**Screening of crystals of space group Pm for a target Young's modulus**

Among 11 crystals of space group Pm, a crystal with a Young's modulus of 118.4 GPa (tolerance 9.0 GPa) is sought. Candidates are calculated one after the other with SevenNet-l3i5 using SevenNet. For each candidate, the volume per atom from earlier calculations is given in the table below.

\begin{tabular}{lr}
\hline
candidate & volume per atom (Å³) \\
\hline
Ga4In2Sb4AsP & 29.05 \\
Cr3FeCoMoB4 & 9.29 \\
AlGa2InO6 & 11.48 \\
Ta2W2Si7Ge & 14.33 \\
TaSi3Ge2C2 & 15.69 \\
La2MnCoSiGe & 20.65 \\
In2Ag2S3O & 20.94 \\
Cu9Ag3Sn4 & 15.72 \\
Ti4PtSi3 & 15.74 \\
TiV3Pd4Si4 & 14.34 \\
SiGeSn2O8 & 10.65 \\
\hline
\end{tabular}

The choice is guided by earlier results for crystals of space group Pm, in which the Young's modulus is mostly lower where the volume per atom is larger.

For Ta2W2Si7Ge, the first candidate, a Young's modulus of 243.5 GPa is calculated. Too high a value calls for a larger volume per atom, and La2MnCoSiGe, with 20.65 Å³, is calculated next, yielding 57.2 GPa. The value falls short of the target. Next, Ti4PtSi3 is chosen for its smaller volume per atom (15.74 Å³), and 146.9 GPa is obtained. On the basis of the results obtained and the rule by which the search was guided, the wanted crystal is expected to have a volume per atom between 15.74 Å³ and 20.65 Å³. No untried candidate falls within this range, and the search is therefore closed without a match. The closest result, 146.9 GPa, was obtained for Ti4PtSi3.